### Selecting a crystal with a target mean nearest-neighbour distance from crystals that contain zirconium

Calculations with PBEsol in Quantum ESPRESSO 7.5 are used to search 12 crystals that contain zirconium for one whose mean nearest-neighbour distance comes to 2.603 Å, allowing a deviation of 0.030 Å, with one candidate calculated at a time. The search can draw on the mean atomic mass, known for every candidate and set out in the table below.

<table>
<tr><th>candidate</th><th>mean atomic mass (u)</th></tr>
<tr><td>ZrFe2 (cubic Laves)</td><td>67.64</td></tr>
<tr><td>ZrHfMoN3 (I4mm)</td><td>67.95</td></tr>
<tr><td>Zr3Au (Pm-3n)</td><td>117.66</td></tr>
<tr><td>Sr2ZrSnO6 (I4/m)</td><td>48.12</td></tr>
<tr><td>Zr2HfTiO8 (P-1)</td><td>44.73</td></tr>
<tr><td>ZrSi5C6 (P3m1)</td><td>25.31</td></tr>
<tr><td>ZrGeC2 (R3m)</td><td>46.97</td></tr>
<tr><td>ZrHf2C2N (P2/m)</td><td>81.04</td></tr>
<tr><td>ZrRuAs (P-62m)</td><td>89.07</td></tr>
<tr><td>ZrTi2PbO6 (P4/mmm)</td><td>49.02</td></tr>
<tr><td>ZrTiO4 (Cm)</td><td>33.85</td></tr>
<tr><td>ZrAlAu (half-Heusler)</td><td>105.06</td></tr>
</table>

Previous results for crystals that contain zirconium suggest a common trend: where the mean atomic mass is higher, the mean nearest-neighbour distance is mostly larger as well, and the search draws on this.

For the first candidate, ZrHfMoN3, the result is 2.173 Å. The result lies below the target, so the next candidate should have a higher mean atomic mass. This is ZrAlAu, whose mean atomic mass is 105.06 u, and it yields 2.706 Å. A straight line through the last two results puts the target at a mean atomic mass of about 97.89 u. Among the remaining candidates, ZrRuAs comes nearest, with 89.07 u, and it gives 2.594 Å. It follows that this is the crystal being looked for, found after three runs.